**Tuning the band gap of InPS4 (I-4) by pressure**

The aim is to find the pressure at which the band gap of InPS4 (I-4) reaches 2.695 eV, within 0.004 eV. Calculations with r2SCAN in GPAW answer this. The atomic positions and cell shapes were taken from a prior PBE relaxation. The set of possible settings was limited to 0, 1, 2, 3 and 4 GPa.

Run one is at 1 GPa, with a result of 2.740 eV.

The result is above the target. With only one point, the direction is unknown. A run at 3 GPa gives 2.696 eV. The search stops here. The setting 3 GPa yields 2.696 eV, meeting the target after two runs.